Calculations with PET-OMAD-S, run in UPET, are used to find the biaxial strain in the (0001) plane that brings the volume per atom of Zn3TeS2 (P3m1) to 21.421 Å³, allowing 0.060 Å³ either way. Any answer has to come from a short list, since runs are available at -2, -1, 0, +1 and +2 % and nowhere in between.

A first calculation at 0 % comes out at 21.998 Å³. At this point the value is too high. It is well established that stretching a crystal usually gives it more volume, so -1 % is the sensible next step. It gives 21.689 Å³. The linear estimate from the two latest runs is about -1.9 %. Running at -2 %, the nearest possible setting, gives 21.381 Å³. Close enough to the target of 21.421 Å³, that result ends the search.